This brief looks for the biaxial strain in the (001) plane at which GeSnO2 (P4mm) has a band gap of 0.77 eV, to within 0.03 eV. The calculations use MS1 and are run with VASP 6.6.1. The crystal structures had been relaxed with rVV10 before these calculations. For reference, the available settings are -4.5, -3, -1.5 and 0 %, and no others.

The search starts at -4.5 %, with a result of 0.37 eV. Since the first run already used the outermost setting and fell short, only one side of the range is left to try. With -3 %, the value comes out at 0.58 eV. A straight line through the last two runs reaches the target at about -1.6 %. The nearest available setting is -1.5 %, which gives 0.78 eV. The value is now close enough to 0.77 eV, and the search ends after three runs.